Using UPET with PET-OMAD-S, a series of runs is made to locate the biaxial strain in the (010) plane at which the density of Sn4Te2SeS5 (Cm) matches 5.114 g/cm³ to within 0.020 g/cm³. The available runs are restricted to 0, +1.5, +3 and +4.5 %.

Run one is made at 0 % and gives 5.255 g/cm³. The value so far is too high. Since stretching a crystal usually lowers its density, the next setting lies on the side this indicates, and +3 % gives 5.076 g/cm³. With the results at 0 % and +3 % on either side of the target, +1.5 % is chosen as a point in between, giving 5.179 g/cm³. The target of 5.114 g/cm³ falls between the results for +1.5 % and +3 %, two neighbouring settings, and outside the tolerance of both. The search therefore closes with no setting found. The nearest result is 5.076 g/cm³, from +3 %, and a straight-line estimate places the target at about +2.4 %.

The table below gives each of the runs described above, in the order in which they were completed.

| strain (%) | density (g/cm³) |
|---|---|
| 0 | 5.255 |
| 3 | 5.076 |
| 1.5 | 5.179 |